We search 12 crystals of space group C2 for a band gap of 3.00 eV, within 0.10 eV. One candidate is calculated at a time, with PBEsol in GPAW with local orbitals.

The table lists the mean atomic mass of each candidate. These values are already known.

| candidate | mean atomic mass (u) |
|---|---|
| Al2CdTe2Se2 | 82.79 |
| Ti3GeO8 | 28.69 |
| Ta2Si3Ge | 86.46 |
| ZrHfSn2Se8 | 94.91 |
| Si3GeC2 | 30.15 |
| AuBiP2O7 | 52.72 |
| AuAsP2O7 | 40.53 |
| AuSbP2O7 | 44.79 |
| In2Ag2Te3Se | 113.39 |
| Zr2Si3Ge | 56.56 |
| Hf3Si2Ge2SnO16 | 46.32 |
| HfSi2Ge2Sn3O16 | 41.33 |

The choice follows a trend seen in earlier results for crystals of space group C2. When the mean atomic mass is higher, the band gap is mostly smaller.

We start with Al2CdTe2Se2. It gives 1.56 eV.

This is too low. So a crystal with a lower mean atomic mass is next: AuBiP2O7, with 52.72 u. It gives 3.06 eV.

This is the crystal the search looked for.